## Candidates from crystals of three elements for a given minimum direct gap

Goal: among 12 crystals of three elements, find one with a minimum direct gap of 1.77 eV (tolerance 0.10 eV). Each candidate is calculated separately in VASP at the revTPSS level.

The table below gives the mean nearest-neighbour distance of the candidates as found in earlier calculations.

| candidate | mean nearest-neighbour distance (Å) |
|---|---|
| Sr2PbO4 (I4/mmm) | 2.209 |
| Ga3AlAs4 (P-43m) | 2.456 |
| AlBAs2 (Pmn2_1) | 2.170 |
| GaAlAs2 (Pmn2_1) | 2.456 |
| HfSnO4 (Cmmm) | 2.081 |
| NaBiS2 (R-3m) | 2.859 |
| Cd2TeSe (P3m1) | 2.710 |
| Sc3GaN4 (P-43m) | 2.047 |
| ScAl2N3 (P3m1) | 1.929 |
| AlBP2 (R3m) | 2.084 |
| LaScO3 (R-3c) | 2.152 |
| HfTiO4 (P-4m2) | 1.997 |

For crystals of three elements, earlier results link a larger mean nearest-neighbour distance with a smaller minimum direct gap in most cases. Candidates are picked with this in mind.

First candidate: LaScO3, with a minimum direct gap of 4.16 eV.

The result is above target. Next comes NaBiS2, whose mean nearest-neighbour distance is larger at 2.859 Å, and it gives 1.73 eV.

Close enough to 1.77 eV, so this crystal is the answer. Stopped after two runs.